Which share of Ta replaced by Nb brings the formation energy of TaSi2 (P6_222) to -0.47 eV/atom, within 0.01 eV/atom? Calculations with PBE, done in VASP 6.6.1, settle this. The available settings are 0, 33.3, 66.7 and 100 %. No other setting can be run.

Start at 100 %. The run gives -0.56 eV/atom. Run 1 was at an end of the available range. The value was too low. The search continues on the one remaining side. Setting 66.7 % gives -0.53 eV/atom. The last two runs define a straight line. It meets the target near 0 %. The closest setting is 0 %, which gives -0.47 eV/atom. This is within the tolerance. The search ends.